Search of crystals that contain hydrogen for a given band gap

Goal: among 9 crystals that contain hydrogen, find one with a band gap of 3.729 eV, within 0.200 eV. Band gap is calculated one candidate at a time with r2SCAN+D3(BJ) in GPAW. Before this step, each structure was relaxed with PBEsol. Candidates with their known mean atomic mass:

\begin{tabular}{lrr}
\hline
candidate & structure & mean atomic mass (u) \\
\hline
RbAlH4 & I-4m2 & 19.41 \\
NaBH4 & Cmcm & 6.31 \\
Li2HClO & Pnma & 13.27 \\
Ba3Al3Si2GeH3 & R3 & 52.06 \\
RbInH4 & I-4m2 & 34.05 \\
BaAlGeH & P3m1 & 59.49 \\
BaAlSiH & P3m1 & 48.35 \\
Cs2HF & R-3m & 71.46 \\
Ba3Al3SiGe2H3 & R3 & 55.78 \\
\hline
\end{tabular}

Among crystals that contain hydrogen, earlier results link a higher mean atomic mass to a smaller band gap in most cases. The search uses this to pick the next candidate.

The first crystal calculated is RbAlH4, with a band gap of 4.386 eV.

This is too high, so a crystal with a higher mean atomic mass comes next: RbInH4, whose mean atomic mass is 34.05 u. It gives 3.892 eV.

Target met. This crystal ends the search after two runs.